# Which of the crystals that contain lithium has the wanted net spin moment per atom

We search 16 crystals that contain lithium for one with a net spin moment per atom of 0.36 μB, within 0.04 μB. Each candidate is calculated separately with PBE in SIESTA.

We already have the mean nearest-neighbour distance of every candidate from earlier calculations. The table shows them.

| candidate | structure | mean nearest-neighbour distance (Å) |
|---|---|---|
| LiRhF6 | R-3 | 1.92 |
| LiFeH4 | Cmmm | 1.64 |
| LiMnPO4 | R-3 | 1.68 |
| LiFePO4 | R-3 | 1.68 |
| LiFePt2 | P4/mmm | 2.63 |
| Li2Ta3MnO8 | R3m | 2.03 |
| Li2IrO3 | C2/m | 1.90 |
| LiNiPO4 | R-3 | 1.67 |
| NaLiNi2O4 | C2/m | 2.00 |
| LiRuF6 | R-3 | 1.92 |
| LiCoO2 | P4/mmm | 1.90 |
| LiCuPO4 | R-3 | 1.68 |
| LiFeNiPt | Pmmm | 2.51 |
| Li3AlNi3O8 | R-3m | 1.96 |
| NaLiNi4O6 | P-3m1 | 2.05 |
| NaLiFe4O6 | P-3m1 | 2.11 |

Earlier results show a trend for crystals that contain lithium. A larger mean nearest-neighbour distance usually comes with a larger net spin moment per atom. We choose candidates with this in mind. The first candidate is LiCuPO4. Its net spin moment per atom comes out as 0.00 μB. That falls short. A larger mean nearest-neighbour distance should help, so we take LiRhF6 with 1.92 Å. It yields 0.25 μB. Fitting a straight line to the last two results points to about 2.03 Å in mean nearest-neighbour distance. Among those left, Li2Ta3MnO8 is nearest with 2.03 Å. Its result is 0.34 μB. The result meets the target of 0.36 μB, so this is our crystal.